Finding a crystal with a chosen effective electron mass among crystals that contain gallium

Task: among 14 crystals that contain gallium, find one with an effective electron mass of 0.08 mₑ, within 0.02 mₑ. I compute one candidate at a time, using r2SCAN in the unnamed code. Earlier calculations give the minimum direct gap of each candidate:

| candidate | structure | minimum direct gap (eV) |
|---|---|---|
| Sc3GaN4 | P-43m | 2.4 |
| AlGaO3 | R3c | 4.9 |
| AlGaAg2Se4 | I-4 | 1.3 |
| RbGaSbH | P3m1 | 1.0 |
| Al2GaInSb4 | Pmm2 | 0.9 |
| AlGaIn2O6 | Cm | 2.4 |
| LaGa2Ag3O6 | C2/m | 1.4 |
| Ga5InN6 | P3m1 | 1.2 |
| ScGa2Cu3O6 | C2/m | 1.8 |
| Al2GaBN4 | Pm | 3.9 |
| GaInN2 | Pmn2_1 | 0.7 |
| AlGa4P5 | R3m | 2.2 |
| Ga7BP8 | Pm | 1.3 |
| GaInF6 | R-3 | 5.6 |

My choice follows earlier results for crystals that contain gallium, in which the effective electron mass is mostly larger where the minimum direct gap is larger. First candidate: Sc3GaN4. Result: 0.36 mₑ. That is above the target. Next is GaInN2, with a smaller minimum direct gap of 0.7 eV. Result: 0.08 mₑ. This crystal fits, which ends the search.